### Minimum direct gap of Ge2N2O (Cmc2_1) as a function of biaxial strain in the (001) plane

At which biaxial strain in the (001) plane does the minimum direct gap of Ge2N2O (Cmc2_1) come to 2.65 eV, within 0.03 eV? Calculations with PBE in Quantum ESPRESSO are used to answer this. No runs can be made at settings other than 0, +1, +2 and +3 %.

Starting at +3 %, the result is 2.10 eV. Starting from an extreme setting gave a value that is too low. That leaves settings on one side only, and the next run, with +1 %, gives 2.48 eV. The last two runs define a straight line that meets the target at about +0.1 %. Running at the nearest available setting, 0 %, gives 2.64 eV. This meets the target within the tolerance. The search ends after three runs.

The following table gives every run described above, in chronological order.

| strain (%) | minimum direct gap (eV) |
|---|---|
| 3 | 2.10 |
| 1 | 2.48 |
| 0 | 2.64 |